**Finding the biaxial strain in the (001) plane that gave Cd2TeSe (Cm) a set band gap**

Aim of this series: the biaxial strain in the (001) plane giving Cd2TeSe (Cm) a band gap of 0.326 eV within 0.004 eV, found from runs with PBEsol in GPAW 26.7.0. Settings available for the runs: -2, -1, 0, +1 and +2 %. Nothing in between could be run.

The first run, at -2 %, gave 0.288 eV. The first run had used a setting at one end of the range, and its result was too low. Only settings on one side were left, so 0 % came next. It gave 0.347 eV.

A linear estimate placed the target at about -0.7 %. The run was made at -1 % instead, as the nearest possible setting, and gave 0.324 eV. That met the target within the tolerance. The search was closed after three runs.